This entry records a search among 12 films with (11-20) faces for one with a surface energy of 0.307 J/m², to within 0.030 J/m². Candidates are calculated one after another using PET-OMAD-S in UPET 0.3.1. From previous calculations, the following values of the mean nearest-neighbour distance are known for the candidates.

```
candidate,crystal structure,film,mean nearest-neighbour distance (Å)
BiSb(11-20),R3m,8.9 Å,2.977
ZrMoN2(11-20),P-6m2,8.8 Å,2.104
CaMgTe2(11-20),P3m1,9.5 Å,2.809
Si2Ge3C(11-20),P3m1,3.7 Å,2.106
LuYO3(11-20),P-3m1,3.6 Å,2.100
ZrTe(11-20),NiAs type,3.7 Å,2.893
CaGaAgSb2(11-20),P3m1,9.1 Å,2.764
AlGa2As2P(11-20),P3m1,4.0 Å,2.355
Ga2InSbAs2(11-20),P3m1,6.3 Å,2.511
SnGeSiC(11-20),R3m,3.7 Å,2.002
AgSbTe2(11-20),R-3m,4.4 Å,2.713
ZnSnTeSe(11-20),R3m,8.1 Å,2.554
```

Previous results for films with (11-20) faces point to an opposing tendency, namely that a larger mean nearest-neighbour distance mostly accompanies a lower surface energy. This informs the choice.

Starting with CaGaAgSb2(11-20), the result was 0.452 J/m². As the value is too high, the search moved to a larger mean nearest-neighbour distance, choosing CaMgTe2(11-20) (2.809 Å). The calculation gave 0.286 J/m². The result matches the target of 0.307 J/m², so this is the crystal that was looked for. The search took two runs.